In search of the right pressure: the mean nearest-neighbour distance of Nb (bcc)

At which pressure does the mean nearest-neighbour distance of Nb (bcc) come to 2.815 Å, within 0.004 Å? I tried to answer this with PBE calculations in GPAW. I could only run the calculations at 0, 5, 10 and 15 GPa, so the answer has to come from those settings.

I started at 0 GPa and got 2.863 Å. So far the value was too high. It is well established that pressure usually brings the atoms closer together, so the next setting to try was 5 GPa, and it gave 2.837 Å. A straight line through the last two runs reaches the target at about 9.2 GPa. The nearest setting available is 10 GPa, and it gives 2.813 Å. This falls within the tolerance, and I stopped there.